# Locating a target effective hole mass among crystals that contain oxygen

This search covers 11 crystals that contain oxygen, and the aim is an effective hole mass of 0.51 mₑ within 0.04 mₑ. Candidates are calculated one by one with r2SCAN in VASP. The crystal structures had been relaxed with PBE+D3(BJ) before these calculations. From earlier calculations, the band gaps of the candidates are as follows.

```
candidate	band gap (eV)
SrO (P4/nmm)	3.86
PbO (Pbcm)	2.40
Cd3Sn5O8 (Imm2)	0.33
ZnCdSnO3 (P4mm)	0.56
Sb2AsPO8 (Pm)	3.41
HgO (Pnma)	1.37
ScGaO3 (P3m1)	2.25
CdSnO2 (P2_1/m)	0.64
MgO (rock salt)	5.63
MgCdSnO3 (P4mm)	1.04
WMoO4 (Cm)	0.89
```

Guiding the choice is a trend seen in earlier results for crystals that contain oxygen, where a larger band gap mostly goes with a larger effective hole mass. First in line is ScGaO3, whose effective hole mass is 1.06 mₑ. With the result too high, Cd3Sn5O8 is chosen for its smaller band gap of 0.33 eV. It yields 0.48 mₑ. Thus the crystal being looked for is found after two runs.